On the biaxial strain in the (0001) plane required for a given mean nearest-neighbour distance of Hg3TeSeS (P3m1)

At which biaxial strain in the (0001) plane does the mean nearest-neighbour distance of Hg3TeSeS (P3m1) come to 2.6875 Å, within 0.0010 Å? Calculations with PBE, carried out in VASP, are used to answer this. Calculations can be carried out only at the following settings: -0.8, 0, +0.8 and +1.6 %.

The first run, at +0.8 %, gives 2.6902 Å. With the value too high, the choice of the next setting follows from physics: stretching a crystal usually moves its atoms apart. The run at -0.8 % gives 2.6762 Å. With the target bracketed by the runs at -0.8 % and +0.8 %, the next setting is 0 %, which lies in between. It yields 2.6833 Å. Neither 0 % nor +0.8 % gives a result within the tolerance, although the target of 2.6875 Å lies between them and they are neighbours among the available settings. The nearer one is +0.8 %, with 2.6902 Å. By linear interpolation, the target would be reached at about +0.49 %.